The question is at which biaxial strain in the (0001) plane the maximum zone-centre phonon frequency without LO shift of HfN (NiAs type) reaches 643.27 cm⁻¹, within 0.60 cm⁻¹. I answered it with PET-MAD-S 1.6 calculations in UPET. Keep in mind that I can only compute at -3, -2, -1 and 0 %.

At 0 % the first calculation gives 631.79 cm⁻¹.

A run at one limit of the range gave a value that is too low. The search can only move inward from there. Next comes -2 %, with a result of 641.44 cm⁻¹.

That moves toward the target but falls short, so I pushed on to -3 %. The result is 643.45 cm⁻¹.

Since this is within the tolerance, I ended the search here.